In this exercise, we look for the strain along [001] under uniaxial stress at which Ta7WSi2C6 (Cm) has a transverse strain of −0.246 %, to within 0.050 %. The calculations use PBE in VASP 6.6.1. In this exercise, calculations are limited to -1.6, -0.8, +0.8 and +1.6 %.

The calculation at +1.6 % comes out at −0.554 %.

So far the value is too low. Since a crystal that is stretched in one direction usually shrinks across it, the next run uses +0.8 %, which gives −0.267 %.

We are within the tolerance now, so the search stops here after two runs.